The aim is to find, among 8 crystals that contain calcium, one with a formation energy of -1.1619 eV/atom within 0.1000 eV/atom. Candidates are calculated one at a time with WC in SIESTA. Earlier calculations give the volume per atom of each candidate, listed below.

| candidate | structure | volume per atom (Å³) |
|---|---|---|
| CaF2 | Pnma | 12.1 |
| CaCuS2 | P4/mmm | 19.3 |
| CaCuSe2 | P4/mmm | 22.1 |
| CaZnSO | Pmm2 | 16.8 |
| Ca6Sb2AsN | Fm-3m | 26.5 |
| Ca2ZrTiO6 | I4/m | 12.1 |
| CaSi2 | CdI2 type | 21.1 |
| Ca2LaGeP | P4mm | 31.6 |

Previous calculations on crystals that contain calcium show a tendency for the formation energy to be higher when the volume per atom is larger, and this informs the selection. The calculation for CaSi2, the first candidate, gives a formation energy of -0.4459 eV/atom. As the value is above the target, CaZnSO is tried next, having a smaller volume per atom (16.8 Å³). It yields -1.6220 eV/atom. A linear estimate places the target at a volume per atom of about 18.5 Å³. Among the remaining candidates, CaCuS2 is nearest with 19.3 Å³, and its result is -1.1520 eV/atom. This crystal fulfils the requirement. No further candidates are examined.